## Target volume per atom of Ga2Pb2Te5 (P-3m1) by varying the biaxial strain in the (11-20) plane

Question: which biaxial strain in the (11-20) plane gives Ga2Pb2Te5 (P-3m1) a volume per atom of 29.55 Å³, to within 0.02 Å³? Runs with VASP 6.6.1 at the rev-vdW-DF2 level settle it. Runs are available only at -3, -2, -1 and 0 %.

The run at 0 % comes first and gives 29.94 Å³.

The value so far is too high. Since stretching a crystal usually gives it more volume, the next setting is -2 %, which gives 29.71 Å³.

A straight line through the last two runs reaches the target near -3.4 %. The nearest available setting, -3 %, gives 29.54 Å³.

This lies close enough to the target of 29.55 Å³, and the search is complete after three runs.